**Finding the biaxial strain in the (0001) plane that gives Li2TaNbO6 (R3) a chosen band gap**

We seek the biaxial strain in the (0001) plane at which Li2TaNbO6 (R3) has a band gap of 3.49 eV, to within 0.01 eV. The answer comes from PBE calculations run in VASP. Runs can be carried out at 0, +1.2, +2.4 and +3.6 %, and at no other setting.

Starting at 0 %, the calculation returns 3.51 eV. The opening run, at an outermost setting, returned a value above the target. All remaining candidates lie on one side of it. The search continues with +1.2 %, which gives 3.48 eV. With this value the target is reached within the tolerance. The search is complete.